**Finding the strain along a shortest lattice vector under uniaxial stress that gives Sn3PbO4 (single layer) a chosen mean nearest-neighbour distance**

The question is which strain along a shortest lattice vector under uniaxial stress brings the mean nearest-neighbour distance of Sn3PbO4 (single layer) to 2.2040 Å, within 0.0007 Å. Calculations with PBEsol in VASP 6.6.1 answer it. The set of possible settings is limited to -1.2, 0, +1.2 and +2.4 %.

The search starts at 0 %. The result is 2.1987 Å. The result lies below the target. With one point, the trend is unknown. The next run, at −1.2 %, gives 2.2039 Å. This is close enough to 2.2040 Å. The search is complete.